# Search over biaxial strain in the (001) plane for the density of Sc3Ga2InN6 (Cm)

Goal: find the biaxial strain in the (001) plane at which the density of Sc3Ga2InN6 (Cm) reaches 6.103 g/cm³, within 0.009 g/cm³. Calculations with PBEsol in the unnamed code. Runs are possible only at -1.5, -0.75, 0, +0.75 and +1.5 %.

The starting run, at 0 %, yields 6.065 g/cm³.

As stretching a crystal usually lowers its density, a value that is too low calls for a step toward -1.5 %. That run gives 6.151 g/cm³.

Drawing a line through the last two results gives about -0.66 %. At -0.75 % the result is 6.109 g/cm³.

That meets the target of 6.103 g/cm³ within tolerance. Search closed after three runs.